Among 13 crystals that contain oxygen, a crystal with an elastic constant C33 of 86.04 GPa within 9.00 GPa is sought. The elastic constant C33 is obtained for one candidate after another from SevenNet-0 calculations in SevenNet. Values of the volume per atom from earlier calculations are available for all candidates and are tabulated below.

| candidate | structure | volume per atom (Å³) |
|---|---|---|
| MgZn2SnO4 | P-42m | 14.07 |
| Ca2Eu2As2O | I4/mmm | 24.04 |
| InAg5AsO6 | P312 | 13.92 |
| CsLaPb2O6 | P4/mmm | 16.15 |
| LuScAl2O6 | P4/mmm | 9.86 |
| Ba2ZrNbO6 | P4/mmm | 14.92 |
| Mg5Cd2O7 | I4/mmm | 11.07 |
| LaScAlBiO6 | R3 | 13.39 |
| Cu2GeSnO6 | R3 | 11.18 |
| LuY2ScO6 | P3m1 | 12.94 |
| La2ScTiO6 | P4/mmm | 12.89 |
| Sc2AlRuO6 | R3 | 10.76 |
| Nb3RuO8 | R-3 | 10.90 |

The selection relies on a trend seen in earlier results for crystals that contain oxygen: those with a larger volume per atom mostly have a lower elastic constant C33.

The search begins with Sc2AlRuO6. Its elastic constant C33 is calculated as 231.40 GPa.

Since the result exceeds the target, the next candidate should have a larger volume per atom. This is CsLaPb2O6 (16.15 Å³), which gives 204.41 GPa.

To lower the result, the next crystal has a larger volume per atom: Ca2Eu2As2O, at 24.04 Å³. Its calculation gives 83.09 GPa.

This crystal meets the target of 86.04 GPa within the tolerance and is the one sought.